# Finding the pressure at which Fe2CoNi (Cm) reaches a chosen volume per atom

This part asks at which pressure the volume per atom of Fe2CoNi (Cm) comes to 10.650 Å³, with a tolerance of 0.030 Å³. To answer this, calculations were run with EAM in LAMMPS 22 Jul 2025. Only a fixed set of settings is available for the runs, namely 0, 2.5, 5 and 10 GPa.

A first run is made at 0 GPa, and it gives 11.321 Å³. At this stage the value is too high. Since pressure lowers the volume per atom, the search moved to 5 GPa, and the calculation there gave 10.960 Å³. Following a straight line through the last two points, the target should be reached at about 9.3 GPa. At 10 GPa, the closest setting available, the result is 10.661 Å³. Since this lies within the tolerance, no further runs are needed.